Pressure as a means of setting the density of NiSi2 (fluorite)

Using GPAW at the PW91 level, we search for the pressure at which the density of NiSi2 (fluorite) equals 4.96 g/cm³ within 0.01 g/cm³. Runs could be performed exclusively at 0, 3, 6 and 9 GPa, and no intermediate settings were considered.

The first run, at 6 GPa, gives 4.88 g/cm³.

The value obtained so far is too low. Since pressure raises the density, the next run used 9 GPa, which gave 4.96 g/cm³.

The result agrees with the target of 4.96 g/cm³ within the tolerance, which concludes the search.